The maximum zone-centre vibration frequency of ScIn3O6 (R3) depends on the share of In replaced by Ga. Using PBE in Quantum ESPRESSO, we search for the setting that brings it to 599.0 cm⁻¹, within 3.0 cm⁻¹. Only the settings 0, 33.3, 66.7 and 100 % can be used in the calculations.

The run at 100 % serves as a starting point and gives 639.5 cm⁻¹. An initial value above the target, obtained at the limit of the range, left settings on only one side to try. Next was 33.3 %: 598.6 cm⁻¹. This result lies within the tolerance of the target, and the search ends here.